Aim: the thickness of a film with (110) faces that brings the band gap of AlN (zinc blende) to 4.72 eV, within 0.01 eV. Method: PBE0@PBE in GPAW. For the structures, I used those obtained earlier by relaxation with PBE. I can run the calculations only at the following settings: 6.2, 9.3, 12.4 and 15.6 Å.

The first run, at 12.4 Å, gives 4.66 eV.

The result falls short of the target. To see which way to move, I make a second run at 6.2 Å, which gives 4.43 eV.

The last step went the wrong way, so I go to 15.6 Å, on the other side. It gives 4.72 eV.

The result lies within the tolerance. I end the search after three runs.